## Screening of crystals of the Cu3Au type for a given elastic constant C12

Calculations with PBEsol in SIESTA are used to find which of 9 crystals of the Cu3Au type has an elastic constant C12 of 88.3 GPa to within 1.0 GPa, treating one candidate at a time. Values of the mean nearest-neighbour distance from earlier calculations are available for all candidates and are collected below.

| candidate | mean nearest-neighbour distance (Å) |
|---|---|
| LaSn3 | 3.369 |
| LaGe3 | 3.108 |
| MgAg3 | 2.887 |
| In3Pd | 3.087 |
| YTl3 | 3.311 |
| LaPb3 | 3.472 |
| MgZr3 | 3.130 |
| La3Sn | 3.523 |
| LaGa3 | 3.113 |

The choice of the next candidate is guided by earlier results for crystals of the Cu3Au type, in which a larger mean nearest-neighbour distance is mostly accompanied by a lower elastic constant C12. The first candidate is MgZr3, with a calculated elastic constant C12 of 66.2 GPa. Since the value falls short of the target, the next candidate should have a smaller mean nearest-neighbour distance. The calculation for MgAg3, whose mean nearest-neighbour distance is 2.887 Å, gives 87.9 GPa. With this result inside the tolerance, the search identifies this crystal as the one sought.